## Search among crystals that contain aluminium for a given band gap

Target: a band gap of 1.621 eV, within 0.060 eV, among 11 crystals that contain aluminium. Each candidate is calculated in turn with r2SCAN in the unnamed code.

Known mean nearest-neighbour distance of the candidates, from previous calculations:

```
candidate    structure  mean nearest-neighbour distance (Å)
Zr3AlN            Cmcm                                 2.40
Ta2Al3Pt      P6_3/mmc                                 2.63
Al3Ga2Sb2P3        R3m                                 2.42
AlGaInSb3           Cm                                 2.69
Y3Al2N5           Immm                                 2.21
AlB5As2P4         P3m1                                 1.97
Al3Cu           P4/mmm                                 2.64
Y6AlInN8          C2/m                                 2.34
LuYAl2O6          Pmma                                 1.95
Sc3Al2InN6          Cm                                 2.14
Al5W               R32                                 2.71
```

Among crystals that contain aluminium, a larger mean nearest-neighbour distance has mostly gone with a smaller band gap in earlier results. The choice is guided by this.

1. The search starts with Y3Al2N5, for which a band gap of 1.020 eV is obtained.
2. The result is too low, so a crystal with a smaller mean nearest-neighbour distance is taken next: Sc3Al2InN6, with 2.14 Å. It gives 1.593 eV.

With this, a crystal matching the target of 1.621 eV is identified. The search ends here.